For MgAlAu2 (P6_3/mmc), the question was which strain along [0001] under uniaxial stress would bring the mean nearest-neighbour distance to 2.706 Å, within 0.001 Å. Runs with PBE in the unnamed plane-wave code were made to settle it. Calculations were limited to the settings -3, -2, -1 and 0 %.

Starting at 0 %, we found 2.723 Å. Given a value that was too high, and given that stretching a crystal usually moves its atoms apart, the search moved to -2 %. The calculation returned 2.714 Å.

A straight line through the last two runs reached the target at about -3.8 %. The nearest available setting was -3 %, which gave 2.707 Å. This was within the tolerance of the target, and the search ended after three runs.